This search looks for the pressure at which the width of the top valence band of KF (rock salt) equals 0.32 eV within 0.01 eV. Each run is a PBEsol calculation in the unnamed code. The available settings are -2, -1, 0, 0.3, 0.7, 3, 5, 7.5 and 10 GPa. I cannot run the calculation at any other value.

At -1 GPa, the first calculation yields 0.35 eV. That is too high, and one run does not tell me which way to go, so I make a second run at 3 GPa. It gives 0.45 eV. A straight line through the last two runs reaches the target at about -2.20 GPa. The nearest available setting is -2 GPa, which gives 0.32 eV. That is within the tolerance, so the search stops here.